Screening crystals that contain cadmium for a target band gap

The target is a band gap of 5.2 eV, within 0.2 eV, among 16 crystals that contain cadmium. We evaluate the candidates singly with mBJ in VASP. Before these calculations, we relax the crystal structures with PBEsol.

The known mean atomic mass of all candidates appears in the table below.

| candidate | structure | mean atomic mass (u) |
|---|---|---|
| In2CdO4 | spinel | 58.0 |
| KCdAs | P4/nmm | 75.5 |
| Zn2CdS3 | P3m1 | 56.6 |
| ScCdSbS4 | I-4 | 58.2 |
| CdTiO3 | R-3 | 41.7 |
| ZnCd3Te2Se2 | Pm | 102.0 |
| Cd3Hg2Se5 | I-4m2 | 113.3 |
| SrCdS2O8 | Amm2 | 32.7 |
| Mg3Zn4CdO8 | R-3m | 35.9 |
| MgCdO2 | P-4m2 | 42.2 |
| Cd2Sn2SeS3 | Cm | 79.7 |
| ZnCdSi2O6 | R3 | 33.0 |
| MgCdSn2O4 | Pm | 54.8 |
| Mg3Zn2CdO6 | Cm | 34.3 |
| SrCd4S5 | R-3m | 69.8 |
| HfCdAs2O8 | I-4m2 | 47.4 |

The search draws on earlier results for crystals that contain cadmium, in which the band gap is mostly smaller where the mean atomic mass is higher.

The search starts with Cd2Sn2SeS3 and yields 0.8 eV. Too low. The next candidate, SrCdS2O8, has a lower mean atomic mass (32.7 u) and yields 6.2 eV. A linear estimate from the last two results suggests a mean atomic mass of about 41.4 u. Among those left, CdTiO3 is closest with 41.7 u. Its result is 4.3 eV. A linear estimate from the last two results suggests a mean atomic mass of about 37.4 u. Among those left, Mg3Zn4CdO8 is nearest, at 35.9 u. Its result is 2.8 eV. The result for Mg3Zn4CdO8 moves away from the target, against the rule of thumb, so the mean atomic mass is not all that counts. The search goes on. Since the value lies below the target, we choose a lower mean atomic mass and calculate ZnCdSi2O6 (33.0 u), which gives 5.1 eV. This crystal meets 5.2 eV, and the search concludes.